At which strain along [1-100] under uniaxial stress does the volume per atom of SnS2 (CdI2 type) come to 22.338 Å³, within 0.009 Å³? We settle this by calculations with PBE+D3(BJ) in GPAW. Calculations are available only at the following settings: -1, -0.5, 0, +0.5 and +1 %.

A first calculation at 0 % yields 22.429 Å³.

The value so far is too high. Since stretching a crystal usually gives it more volume, the next setting to try is -1 %, which gives 22.334 Å³.

The result lies within the tolerance of the target value, so no further runs are needed.

An interpolation between the runs places the exact value of 22.338 Å³ at roughly -0.958 %.